**Determination of the biaxial strain in the (001) plane required for a target maximum zone-centre phonon frequency without LO shift in Si3Ge (P-4m2)**

The biaxial strain in the (001) plane at which the maximum zone-centre phonon frequency without LO shift of Si3Ge (P-4m2) reaches 502.4 cm⁻¹, within 1.0 cm⁻¹, was determined from PBEsol calculations performed with CP2K 2026.2. No runs are possible at settings other than -4.5, -3, -1.5 and 0 %.

A value of 507.5 cm⁻¹ resulted from the initial run at −4.5 %. The first run sat at the edge of the available settings and exceeded the target. The search therefore moved inward to −3 %, where the result was 502.4 cm⁻¹. This is within the tolerance, and the search was therefore ended.